Calculations with LDA in the unnamed plane-wave code serve to find the share of Co replaced by Mn at which the volume per atom of LaCo2Ge (R-3m) equals 18.146 Å³ within 0.020 Å³. Runs could be performed at 0, 37.5, 50, 87.5 and 100 % and at no other settings.

Starting at 50 %, the result is 17.882 Å³. With the value too low and only one run so far, a second run at 37.5 % is needed. It yields 17.584 Å³. The last step went the wrong way, so the next run is at 87.5 %, on the other side. It gives 18.136 Å³. This falls within the tolerance, which concludes the search.